# Target band gap for Pb3SeS2 (I4/mmm): search over biaxial strain in the (001) plane

At which biaxial strain in the (001) plane does the band gap of Pb3SeS2 (I4/mmm) come to 0.46 eV, within 0.01 eV? Calculations with PBEsol in FLEUR are used to answer this. Prior to these calculations, the structures were relaxed with PBE. Calculations are available only at the following settings: 0, +0.8, +1.6 and +2.4 %.

A first calculation at 0 % gives 0.34 eV. The first run used the extreme setting at one end of the available range, and its value was already too low. Only settings on one side of it could therefore raise the value, and the next run used +1.6 %, which gave 0.42 eV. The linear estimate from the last two runs is about +2.40 %. The run is made at +2.4 %, the nearest available setting, and gives 0.45 eV. This lies within the tolerance of the target value, and the search ends here.

The runs described above are given in the table below in chronological order.

```json
[
  {"strain (%)": 0, "band gap (eV)": 0.34},
  {"strain (%)": 1.6, "band gap (eV)": 0.42},
  {"strain (%)": 2.4, "band gap (eV)": 0.45}
]
```